# A search over crystals of four elements for a set band gap

We have 12 crystals of four elements. We look for one with a band gap of 2.01 eV, within 0.10 eV. Each candidate is calculated separately with PBE, using GPAW. Before these calculations, the structures had been relaxed with PBEsol. The mean atomic mass is known in advance for each crystal. Here are the values.

| candidate | mean atomic mass (u) |
|---|---|
| NaLiCrO4 (Cmcm) | 20.8 |
| ZrHf3C2N2 (Pm) | 84.8 |
| SrTi2PbO6 (I4mm) | 48.7 |
| GaInSbN (Pmm2) | 80.1 |
| Al4NiRh2Ir (Pmm2) | 70.6 |
| Zr4Te3SeS4 (R3m) | 79.6 |
| Zr2SiSnO8 (Pmmm) | 38.1 |
| AlAgAs2P2 (C2) | 57.8 |
| ZnCdWO4 (Pmc2_1) | 60.8 |
| Ca2HfSnO6 (Fm-3m) | 47.3 |
| Y2ScBN4 (P2/m) | 36.2 |
| GaB3P2N2 (P3m1) | 24.0 |

Earlier results for crystals of four elements show that those with a higher mean atomic mass mostly have a smaller band gap. We use this to choose the next candidate. Start with Zr4Te3SeS4. Its band gap is 0.00 eV. We are too low. A crystal with a lower mean atomic mass should help. Ca2HfSnO6 has 47.3 u and gives 3.82 eV. The last two results define a straight line. On it, the target falls at a mean atomic mass of about 62.6 u. ZnCdWO4 comes closest, with 60.8 u, and gives 0.00 eV. A straight line through the last two results puts the target at a mean atomic mass of about 53.7 u. Of the crystals left, AlAgAs2P2 comes nearest, with 57.8 u. It gives 0.97 eV. The value falls short of the target. Next is SrTi2PbO6, with a lower mean atomic mass, namely 48.7 u. The calculation gives 1.98 eV. This crystal is the one we were looking for.